### The maximum zone-centre phonon frequency without LO shift of MoS2 (R3m) as a function of pressure

At what pressure is the maximum zone-centre phonon frequency without LO shift of MoS2 (R3m) equal to 454 cm⁻¹, within 1 cm⁻¹? We settle this with PET-MAD-S 1.6+D3(BJ) calculations in UPET. Keep in mind that the runs are limited to 0, 2, 4 and 6 GPa.

The first run, at 2 GPa, gives 442 cm⁻¹. Too low so far. A second run at 4 GPa, to learn the direction, gives 447 cm⁻¹.

Drawing a straight line through the last two results, we expect the target at about 6.8 GPa. At 6 GPa, the nearest setting we can use, the result is 454 cm⁻¹. This lands close enough to 454 cm⁻¹, and we stop.

The table below lists all the runs described above, in the order they were made.

| pressure (GPa) | max. phonon at Γ, no LO shift (cm⁻¹) |
|---|---|
| 2 | 442 |
| 4 | 447 |
| 6 | 454 |